### The strain along [111] under uniaxial stress at which Si5Sn3 (P-43m) reaches a given volume per atom

The runs below search for the strain along [111] under uniaxial stress that gives Si5Sn3 (P-43m) a volume per atom of 25.46 Å³, allowing 0.02 Å³ either way. They were done with GFN1-xTB in tblite. Calculations exist at -2.4, -1.2, 0 and +1.2 %. Settings in between were not run.

Starting at 0 %, the calculation gives 25.58 Å³. Because stretching a crystal usually gives it more volume, a value that is too high tells us which side to search next. The next setting is -1.2 %, with a result of 25.45 Å³. This is within the tolerance, and the search ends after two runs.